Ti4C3N (R-3m): the biaxial strain in the (0001) plane that gives a chosen volume per atom

For Ti4C3N (R-3m), the biaxial strain in the (0001) plane is sought at which the volume per atom equals 9.914 Å³ to within 0.020 Å³. The runs use PBE in VASP 6.6.1. Calculations can be done at -0.75, 0, +0.75 and +1.5 % and at no other setting.

The search begins at 0 %, with a result of 10.034 Å³.

It is known that stretching a crystal usually gives it more volume. With the current value too high, the search continues at -0.75 %, which yields 9.921 Å³. This agrees with 9.914 Å³ to within the tolerance, and the search is complete.